The search looks for the pressure that brings the lattice parameter c of Ba2CuAuAs2 (P-6m2) to 9.1257 Å within 0.0300 Å, using PET-OMat-S calculations in UPET 0.3.1. The available settings are 0, 2, 4, 6 and 8 GPa. Runs at other settings are not possible.

Run 1 at 0 GPa: 9.2983 Å. With the value too high, the search moves toward 2 GPa because pressure usually shortens the lattice parameters. That run gives 9.1460 Å. With this result inside the tolerance, the search for 9.1257 Å is complete.